Finding the strain along [0001] under uniaxial stress at which MgZnSiGeO6 (R3) reaches a target volume per atom

The volume per atom of MgZnSiGeO6 (R3) should come to 9.64 Å³, within 0.01 Å³. Calculations in VASP with PBE show at which strain along [0001] under uniaxial stress this happens. Runs are possible only at -0.5, 0, +0.5 and +1 %.

The first try uses 0 % and yields 9.68 Å³.

Because stretching a crystal usually gives it more volume, a value that is too high calls for a step toward -0.5 %. That run yields 9.64 Å³.

This lies within the tolerance, so the search ends after two runs.